# Matching a wanted formation energy within a set of crystals that contain tantalum

The task is to find, among 12 crystals that contain tantalum, a crystal with a formation energy of −2.6911 eV/atom, within 0.1000 eV/atom. We calculate the formation energy for one candidate after another, with r2SCAN+D3(BJ) in the unnamed code. The table below lists the mean atomic mass of each candidate, which is already known.

| candidate | structure | mean atomic mass (u) |
|---|---|---|
| Ta3SbO10 | Pmm2 | 58.90 |
| Ca2ScTaO6 | P4/mmm | 40.21 |
| TaWMo2S8 | Imm2 | 67.76 |
| Ta3VO10 | Pm | 53.84 |
| TaSnS4 | P-6m2 | 71.32 |
| TaNbC2 | P4/mmm | 74.47 |
| Sr3LiTaO6 | R-3c | 49.70 |
| TaPtS4 | P2/m | 84.05 |
| NaTaO2 | P6_3/mmc | 58.98 |
| LiTaO2 | P6_3/mmc | 54.97 |
| Ta5Te2 | I4/mmm | 165.71 |
| Ta2CuRu | P4mm | 131.63 |

The choice is guided by what earlier results show for crystals that contain tantalum. Within this group, a higher mean atomic mass mostly comes with a higher formation energy. Our starting candidate is TaNbC2. Its formation energy turns out to be −0.7339 eV/atom. That lies above the target, so we look for a lower mean atomic mass. The choice is Ca2ScTaO6, whose mean atomic mass is 40.21 u, and the result is −3.3728 eV/atom. A linear estimate gives a mean atomic mass of about 49.06 u. Among the remaining candidates, Sr3LiTaO6 comes closest at 49.70 u. It gives −3.1326 eV/atom. From a linear estimate based on the last two runs, the target should lie at a mean atomic mass near 67.14 u. The closest candidate left is TaWMo2S8, with 67.76 u. Its result is −1.0951 eV/atom. The last two results give a linear estimate. The target should lie at a mean atomic mass of about 53.61 u. Among those left, Ta3VO10 is closest at 53.84 u. It yields −2.8975 eV/atom. From a linear estimate based on the last two runs, the target should lie at a mean atomic mass near 55.43 u. The closest candidate left is LiTaO2, with 54.97 u. Its result is −2.6340 eV/atom. Since this falls within the tolerance, this crystal is the answer, found after six runs.